## Which biaxial strain in the (001) plane gives PtSn2Se3S3 (Cm) the wanted density

The target was a density of 6.024 g/cm³ for PtSn2Se3S3 (Cm), within 0.006 g/cm³, reached by varying the biaxial strain in the (001) plane. The calculations used r2SCAN+rVV10 in VASP 6.6.1. Runs were possible only at 0, +0.8, +1.6 and +2.4 %.

The search started at 0 %, which gave 6.079 g/cm³. The last value came out too high. As stretching a crystal usually lowers its density, the appropriate side was clear, and +0.8 % produced 6.044 g/cm³.

A straight line through the last two runs reached the target at about +1.26 %. The nearest available setting, +1.6 %, gave 6.013 g/cm³. Results for the neighbouring settings +0.8 % and +1.6 % fell on either side of 6.024 g/cm³, both outside the tolerance, so no setting was found. Interpolating linearly gave about +1.32 %. The closest run was +1.6 %, with 6.013 g/cm³.

The runs were carried out in the following order.

| strain (%) | density (g/cm³) |
|---|---|
| 0 | 6.079 |
| 0.8 | 6.044 |
| 1.6 | 6.013 |